The target was a surface energy of 0.301 J/m², within 0.040 J/m², among 11 films that contain indium. Each candidate was calculated separately with PET-OMAD-S in UPET.

Before the search, the mean nearest-neighbour distance of each candidate was known from earlier calculations. The values were these.

| candidate | crystal structure | film | mean nearest-neighbour distance (Å) |
|---|---|---|---|
| Al2Ga2InAs5(010) | Cm | 8.2 Å | 2.4589 |
| InAu3(100) | I4/mmm | 6.2 Å | 2.8698 |
| In2AgAsSe2(100) | I-4m2 | 4.3 Å | 2.5527 |
| In3SbAsP(010) | Cm | 8.7 Å | 2.5962 |
| GaInBi2(11-20) | P3m1 | 7.0 Å | 2.7713 |
| MgHfIn2O6(11-20) | P-3m1 | 5.2 Å | 2.0486 |
| Al2In3P5(100) | I-4m2 | 6.1 Å | 2.4421 |
| AlInP2(11-20) | R3m | 6.0 Å | 2.3869 |
| GaIn2P3(100) | Imm2 | 8.0 Å | 2.4072 |
| InN(10-10) | wurtzite | 12.3 Å | 2.1119 |
| ScAl3In2N6(10-10) | P31m | 9.8 Å | 1.9149 |

Among films that contain indium, a larger mean nearest-neighbour distance had mostly gone with a lower surface energy in earlier results, and the candidates were chosen accordingly. First, MgHfIn2O6(11-20) was calculated, giving 1.033 J/m². The value lay above the target. In2AgAsSe2(100), with a larger mean nearest-neighbour distance of 2.5527 Å, was calculated next and gave 0.361 J/m². A linear estimate from the last two results placed the target near a mean nearest-neighbour distance of 2.5977 Å. The closest remaining candidate was In3SbAsP(010), at 2.5962 Å, which gave 0.504 J/m². In3SbAsP(010) did not follow the expected trend. Its result lay further from the target, showing that more than the mean nearest-neighbour distance mattered, and the search continued from there. A result that high called for a larger mean nearest-neighbour distance. The next candidate, GaInBi2(11-20), with a mean nearest-neighbour distance of 2.7713 Å, gave 0.287 J/m². With this result, the crystal that had been sought was found after four runs.